The question here is at which pressure the volume per atom of YbGeP2 (P3m1) reaches 21.9 Å³, within 0.2 Å³. I answer it with calculations using PBEsol in VASP 6.6.1. Runs are possible only at the following settings: 0, 1, 2 and 4 GPa.

Starting at 0 GPa, the calculation gives 23.7 Å³. So far the result is too high. It is known that pressure lowers the volume per atom. That points to 2 GPa as the next setting, and it gives 22.0 Å³. This meets the target of 21.9 Å³ within the tolerance, which ends the search.